At what share of P replaced by As does AlP (zinc blende) have a density of 3.1 g/cm³, to within 0.1 g/cm³? I find out with calculations in GPAW, using PBEsol. Calculations can be done at 0, 25, 50, 75 and 100 % and at no other settings.

At 0 % the result is 2.3 g/cm³.

The first run used a setting at one end of the available range, and its result was too low. Only the settings on one side of it are left, so I run 50 % next. It gives 3.1 g/cm³.

With this value inside the tolerance, the search is complete after two runs.